## Lattice parameter a of Si (diamond) as a function of pressure

The question is this. At what pressure does the lattice parameter a of Si (diamond) reach 5.408 Å, within 0.001 Å? We answer it with PBEsol calculations in VASP 6.6.1. Bear in mind that the runs are limited to 0, 0.5, 1 and 1.5 GPa.

The first run is at 0 GPa. It gives 5.435 Å. The current value is too high. It is known that pressure usually shortens the lattice parameters. This points towards 0.5 GPa, which gives 5.426 Å. On a straight line through the last two results, the target lies at about 1.50 GPa. At 1.5 GPa, the nearest available setting, we get 5.407 Å. This meets the target of 5.408 Å. We stop here.